Which of 12 crystals of 5 elements has an effective hole mass of 0.47 mₑ, within 0.08 mₑ? The effective hole mass is calculated with r2SCAN+rVV10 in VASP 6.6.1, one candidate at a time. Before these calculations, the structures had been relaxed with r2SCAN.

We start from earlier calculations of the band gap. The table gives it for every candidate.

```
candidate             band gap (eV)
KMnCO3F (P-6m2)                 2.8
CdCu2SiTe3Se (Cm)               0.6
CdCu2SiSeS3 (Cm)                1.2
Cd2GeSnAsP3 (P1)                0.7
Sc6Al3GaIn2N12 (P-1)            1.7
HfSi2Ge4SnO16 (Cm)              2.9
MgCdSiGeO6 (R3)                 3.8
ScTaSiGeO8 (I-4m2)              4.3
AlGa3InSb4As (Cm)               0.5
Sc6Al3Ga2InN12 (P-1)            1.7
Sc2TaNbN4O2 (Amm2)              1.6
Bi2Sb2Te4SeS (Cm)               0.7
```

We rely on a trend seen in crystals of 5 elements. There, the effective hole mass is mostly larger when the band gap is larger. The trend applies only to crystals of 5 elements.

For the first candidate, Sc6Al3Ga2InN12, the effective hole mass is 0.65 mₑ. Since the result is too high, the next choice is Sc2TaNbN4O2, with a smaller band gap of 1.6 eV. The calculation gives 0.60 mₑ. Too high. Next comes Cd2GeSnAsP3, whose band gap is smaller at 0.7 eV. Its result is 0.14 mₑ. A linear estimate from the last two results points to a band gap of about 1.3 eV. The closest candidate left is CdCu2SiSeS3, with 1.2 eV. Its result is 0.53 mₑ. The result matches the target within the tolerance. The search ends with this crystal after four runs.